# SrFe2PbO6 (P4/mmm): finding the pressure that gives the wanted density

Goal for SrFe2PbO6 (P4/mmm): find the pressure that gives a density of 7.90 g/cm³, to within 0.02 g/cm³. Runs are done in VASP at the LDA level. We can set up runs at 0, 2, 4 and 8 GPa and at no other setting.

Run 1, at 0 GPa, yields 7.82 g/cm³. Pressure raises the density. With the value too low, that points to 4 GPa as the next setting. Result: 7.99 g/cm³. On a linear estimate the target lies at about 1.9 GPa. The closest setting that can be run is 2 GPa: 7.90 g/cm³. Close enough to 7.90 g/cm³. Stopped after three runs.